## Finding a crystal with a given elastic constant C44 among crystals that contain magnesium

This record follows a search through 13 crystals that contain magnesium for an elastic constant C44 of 21.45 GPa, within 2.00 GPa. Each candidate is calculated in turn with optB88-vdW, using SIESTA 5.4.2. Earlier calculations give the volume per atom for every candidate, as shown in the following table.

```
candidate,structure,volume per atom (Å³)
LiMg,CsCl type,20.188
Mg2InAgSe4,I-42m,27.909
Mg4SiPbO8,F-43m,11.200
Mg3Se2S,I-4m2,25.799
Mg4Se3S,Pm-3m,20.369
LiMgAgSn,F-43m,19.287
Mg2Ge,antifluorite,22.077
Mg4SiSnO8,F-43m,10.807
Mg2Sn,antifluorite,26.278
LiMgSb,P4/nmm,22.104
Mg5TeSe2S2,I-4m2,26.852
LiMgBi,P4/nmm,23.809
Mg2Si,antifluorite,21.724
```

We rely on a trend seen in earlier results for crystals that contain magnesium. Those with a larger volume per atom mostly have a lower elastic constant C44.

1. We start with LiMgSb. Its elastic constant C44 is 31.72 GPa.
2. The result lies above the target, so the search moves to a larger volume per atom. LiMgBi, at 23.809 Å³, gives 25.12 GPa.
3. From a linear estimate based on the last two results, the target should lie at a volume per atom of roughly 24.757 Å³. We take Mg3Se2S, whose volume per atom of 25.799 Å³ is nearest, and get 25.98 GPa.
4. Contrary to the rule of thumb, Mg3Se2S takes us further from the target. The volume per atom clearly does not decide everything, and we carry on. Since the result exceeds the target, the next choice is Mg5TeSe2S2, whose volume per atom of 26.852 Å³ is larger. It yields 21.64 GPa.

This crystal meets the target of 21.45 GPa, and the search stops after four runs.